Which biaxial strain in the (0001) plane yields the wanted volume per atom in CoRh (WC type)

The goal is the biaxial strain in the (0001) plane at which CoRh (WC type) has a volume per atom of 12.58 Å³, to within 0.03 Å³. Each run uses PBEsol in the unnamed code. Runs are possible only at 0, +1, +2 and +3 %.

Start at +3 %. This gives 12.81 Å³. The value so far is too high. Since stretching a crystal usually gives it more volume, the next setting is +2 %. It gives 12.65 Å³.

The value moved toward the target but did not reach it. A run further on, at 0 %, gives 12.30 Å³. Since the target falls between the values at 0 % and +2 %, +1 % comes next. This gives 12.48 Å³. The search ends without a match. The target, 12.58 Å³, lies between the results for +1 % and +2 %, and both miss the tolerance. Closest: +2 %, giving 12.65 Å³. Linear interpolation puts the target near +1.6 %.